Among 11 crystals of space group Pm, we search for one with a lattice parameter b of 4.22 Å within 0.02 Å. Candidates are computed one by one using PET-MAD-S 1.6+D3(BJ) in UPET 0.3.1. Below, the candidates are listed with their known mean atomic mass.

```
candidate,mean atomic mass (u)
GeSnSe2S2,68.9
Sb4SeS3I4,97.5
Cd3HgSeS3,89.1
ZrHf3Se3S5,85.3
Al3GaInAs5,64.0
Hf3SiGe2N8,58.6
TaGaAs2Br2,93.4
Ba5Sr3Zn4S12,66.5
GaInS2,62.2
In8Te3Se3S2,100.1
BiSb3Te4Se2,124.3
```

Within crystals of space group Pm, previous results link a higher mean atomic mass mostly to a larger lattice parameter b. The next candidate is chosen with this in mind.

We begin with Ba5Sr3Zn4S12, obtaining 4.14 Å.

Next is GeSnSe2S2, whose mean atomic mass of 68.9 u is higher. Its result is 3.62 Å.

For GeSnSe2S2, the value departs from the target despite the guidance from mean atomic mass. Other factors evidently matter, and the search goes on. A higher mean atomic mass is needed, and Sb4SeS3I4 (97.5 u) is calculated next, returning 4.10 Å.

A straight line through the last two results puts the target at a mean atomic mass of about 104.7 u. Closest among those left is In8Te3Se3S2 (100.1 u), which gives 4.09 Å.

The result for In8Te3Se3S2 moved away from the target, against the rule of thumb, so mean atomic mass is not the only factor. The search continues. Since the value is too low, BiSb3Te4Se2 is tried next, having a higher mean atomic mass of 124.3 u. It yields 4.23 Å.

This crystal is the one sought, and the search ends after five runs.